The question here is which biaxial strain in the (0001) plane gives GaIn3Se2S2 (P3m1) a band gap of 0.35 eV, within 0.02 eV. It is answered by a series of PBE+D3(BJ) calculations in GPAW. Calculations are available only at the settings -1.5, 0, +1.5 and +3 %.

The search begins at 0 %, where the result is 0.51 eV. This is too high. A single run does not show which way the setting should move, so a second run is made at -1.5 %. It gives 0.74 eV.

The last two results, joined by a straight line, point to about +1.0 %. Since the nearest available setting is +1.5 %, the next run is made there. It gives 0.35 eV. The result falls within the tolerance, which ends the search after three runs.